The task is to find the share of Pt replaced by Pd at which La3Pt2 (R-3) has a lattice parameter c of 17.043 Å, give or take 0.003 Å. We use PBEsol in VASP 6.6.1 and try one setting after another. Only 0, 33.3, 66.7, 83.3 and 100 % are available as settings for the runs, and any answer must be chosen from among them.

To get started, we calculate at 0 % and obtain 17.107 Å. Since the first run sat at the edge of the available settings and its value was too high, all remaining candidates lie on one side. Of these, 66.7 % comes next, and it gives 17.073 Å. The value moved toward the target without reaching it, so we take a further step to 100 %. The result is 17.044 Å. We have found the setting we were looking for: 100 % gives 17.044 Å, which meets the target of 17.043 Å after three runs.